We seek the thickness of a film with (100) faces at which TaMnGe4 (C2/m) has a density of states near the Fermi level of 0.686 states/eV per atom, within 0.020 states/eV per atom. The calculations use PBEsol in GPAW. The available settings are 4.1, 8.2, 12.4 and 16.5 Å. No others can be used.

At 16.5 Å, the first run yields 0.477 states/eV per atom. An extreme setting was tried first. The value there is too low. Only one direction is left open. Setting 8.2 Å is run next. It yields 0.672 states/eV per atom. That lies within the tolerance. The search took two runs.